Our aim is a density of 7.914 g/cm³ for Ti2Pt3Se10 (P-3m1), within 0.009 g/cm³, by choosing the biaxial strain in the (11-20) plane. We find the right setting through PBE+D3(BJ) calculations done with VASP. The settings open to us are limited to -1.5, -1, -0.5 and 0 %, so only these can be considered.

Our starting point is -1.5 %. There the result is 8.094 g/cm³.
We know that stretching a crystal usually lowers its density. With the current value too high, this points to -0.5 % as the next setting, and the run there gives 7.976 g/cm³.
Fitting a straight line to the last two points, we expect the target at roughly +0.03 %. The closest available choice, 0 %, yields 7.917 g/cm³.
That lies close enough to the target of 7.914 g/cm³, and the search is complete after three runs.